Among 14 films that contain tellurium, we look for an ionisation energy of 4.81 eV, within 0.03 eV. Calculations with PBE in GPAW 26.7.0 test the candidates one after another. Below is the mean nearest-neighbour distance of each candidate, taken from earlier calculations.

| candidate | crystal structure | film | mean nearest-neighbour distance (Å) |
|---|---|---|---|
| BiSbTe2S(010) | C2/m | 6.3 Å | 2.7081 |
| PtTe2(10-10) | CdI2 type | 3.5 Å | 2.6455 |
| As2Te3(100) | C2/m | 20.9 Å | 2.7408 |
| InCuTe2(010) | C2/m | 4.1 Å | 2.5168 |
| GeTe(001) | Pnma | 6.4 Å | 2.6935 |
| Ge2TeSe(10-10) | – | 7 Å, Se at the surface | 2.7678 |
| BaTe(110) | rock salt | 5.0 Å | 3.3240 |
| ZnTe(10-10) | wurtzite | 3.8 Å | 2.5996 |
| Cd5Te2Se3(100) | Imm2 | 6.8 Å | 2.6676 |
| In2TeC(11-20) | R3m | 4.0 Å | 2.3121 |
| Ge2BiSbTe5(010) | Cm | 6.2 Å | 2.7944 |
| SnPbTeSe(11-20) | R3m | 8.9 Å | 2.8668 |
| ZnCdTeSe(11-20) | R3m | 6.6 Å | 2.5345 |
| GeSnTeS(010) | Cm | 4.2 Å | 2.6130 |

We can use a trend here. Earlier results for films that contain tellurium show that the ionisation energy is mostly lower where the mean nearest-neighbour distance is larger. This points to the next candidate.

For PtTe2(10-10), the first candidate, the calculation gives 4.85 eV. Above target, so the search turns to a larger mean nearest-neighbour distance. Cd5Te2Se3(100) has 2.6676 Å and gives 5.50 eV. This goes against the rule of thumb. Cd5Te2Se3(100) moved the result away from the target. Other factors matter besides mean nearest-neighbour distance. The search continues. Since the result lies above the target, I pick BaTe(110), whose mean nearest-neighbour distance is larger at 3.3240 Å. It gives 4.48 eV. Too low. We move to a smaller mean nearest-neighbour distance and pick SnPbTeSe(11-20) (2.8668 Å). The result is 4.62 eV. The value is below the target. Next is As2Te3(100), with a smaller mean nearest-neighbour distance of 2.7408 Å. It gives 4.80 eV. The result matches 4.81 eV within the tolerance. The search among the crystals stops here.